At what thickness of a film with (001) faces does the surface energy of TiPtSi (Pnma) reach 2.235 J/m², to within 0.005 J/m²? In this example we answer that question with PBE calculations in VASP 6.6.1. You cannot pick any setting you like, though. A run can be carried out at 3.7, 7.4, 11.1 and 14.8 Å only.

At 14.8 Å, the first run comes out at 2.250 J/m². Our first run sat at one end of the range of settings, and the value it gave was too high. The only way forward is towards the other end, so we try 7.4 Å next and obtain 2.204 J/m².

Because the target sits between the results at 7.4 Å and 14.8 Å, we run at 11.1 Å next. The result is 2.238 J/m². That is close enough to the target of 2.235 J/m², and we can stop.